Using HSE06+D3(BJ) in VASP, we calculate the band gap of 13 crystals that contain bismuth one by one until one reaches 1.62 eV within 0.07 eV. The crystal structures stem from an earlier PBEsol relaxation. The table lists the mean atomic mass of each candidate, which is already known.

```
candidate           mean atomic mass (u)
LiMgBi (P4/nmm)                     80.1
Ca4Bi2O (I4/mmm)                    84.9
Ga2BiAs (P-4m2)                    105.8
AuBiSe2 (P3m1)                     141.0
CuBiS2 (Pnma)                       84.2
Ca8Bi4SO (Cmmm)                     86.0
KZnBi (P4/nmm)                     104.5
Ca4Bi2S (I4/mmm)                    87.2
Na3BiSe4 (I-43m)                    74.2
K3BiO3 (P2_13)                      53.5
GaBi (zinc blende)                 139.4
Si2Bi3PO14 (P1)                     46.9
Na6BiP (P-3m1)                      47.2
```

Earlier results for crystals that contain bismuth show that those with a higher mean atomic mass mostly have a smaller band gap. This guides the choice of candidates.

The search starts with Ca8Bi4SO and yields 1.43 eV. Too low. The next candidate, LiMgBi, has a lower mean atomic mass (80.1 u) and yields 0.00 eV. Contrary to the rule of thumb, LiMgBi takes the value further from the target. The mean atomic mass alone does not decide the outcome, and we continue. Since the value lies below the target, we choose a lower mean atomic mass and calculate Si2Bi3PO14 (46.9 u), which gives 1.64 eV. With this result the search finds its crystal and stops after three runs.